### Finding the biaxial strain in the (0001) plane for a set volume per atom in Ti5Ge3 (P6_3/mcm)

The search varies the biaxial strain in the (0001) plane until the volume per atom of Ti5Ge3 (P6_3/mcm) matches 16.520 Å³ within 0.050 Å³, using MACE-MPA-0 in MACE. Only the settings -2, -1, 0, +1 and +2 % are available for this search.

At 0 %, the first calculation gives 16.249 Å³. The value so far is too low. Since stretching a crystal usually gives it more volume, the search moves to +2 %, which gives 16.753 Å³. By a linear estimate from the last two runs, the target lies at about +1.1 %. At the nearest setting, +1 %, the result is 16.496 Å³. This lies within the tolerance, so the search stops here.